## The biaxial strain in the (001) plane at which In3Co (P4_2/mnm) reaches a target density

Which biaxial strain in the (001) plane gives In3Co (P4_2/mnm) a density of 8.471 g/cm³, within 0.010 g/cm³? We address this with PBEsol calculations in VASP. Calculations are available only at -1.5, -0.75, 0, +0.75 and +1.5 %.

Our first run uses 0 % and returns 8.346 g/cm³. The current result is too low. It is known that stretching a crystal usually lowers its density. This points to -1.5 %, which yields 8.474 g/cm³. It matches 8.471 g/cm³ within the tolerance. The search ends after two runs.